The task here is to find the biaxial strain in the (110) plane that brings the mean nearest-neighbour distance of HgTe (zinc blende) to 2.798 Å, with a tolerance of 0.002 Å. The answer comes from calculations with B1WC using VASP 6.6.1. Calculations are available only at the following settings: -3, -2, -1 and 0 %.

We start at -2 % and obtain 2.788 Å. The value so far is too low. Since stretching a crystal usually moves its atoms apart, the next setting should lie on the side this indicates, so we try -1 %. It gives 2.799 Å. That is close enough to 2.798 Å, and the search stops after two runs. For exactly 2.798 Å, interpolation between the runs gives about -1.09 %.